## Search over biaxial strain in the (0001) plane for a set minimum optical phonon frequency in Ti3Ga (P6_3/mmc)

This brief seeks the biaxial strain in the (0001) plane that brings the minimum optical phonon frequency of Ti3Ga (P6_3/mmc) to 145.7 cm⁻¹ within 0.5 cm⁻¹, using r2SCAN in the unnamed plane-wave code. The choice of setting is confined to -1.5, -0.75, 0, +0.75 and +1.5 %.

Starting at 0 % gives 143.2 cm⁻¹. The result falls short of the target. To find the direction, a second run is made at +1.5 %, which gives 137.6 cm⁻¹. By a linear estimate the target lies at about -0.67 %. The nearest setting is -0.75 %, and it returns 145.7 cm⁻¹. The result is close enough to the target, and no further runs are needed.